At which biaxial strain in the (0001) plane does the band gap of Zn4S3O (P3m1) reach 1.026 eV, within 0.020 eV? I answer this with PBE calculations in ABINIT. The geometries come from an earlier relaxation with PBEsol. The settings I can compute are limited to -2, -1, 0, +1 and +2 %.

At -1 %, the result is 0.738 eV.

This is too low. A single run does not tell me the direction, so I add a run at +1 % and get 0.938 eV.

Drawing a straight line through the last two results puts the target near +1.9 %. At +2 %, the nearest setting, I obtain 1.029 eV.

This result lies within the tolerance of the target, and I stop after three runs.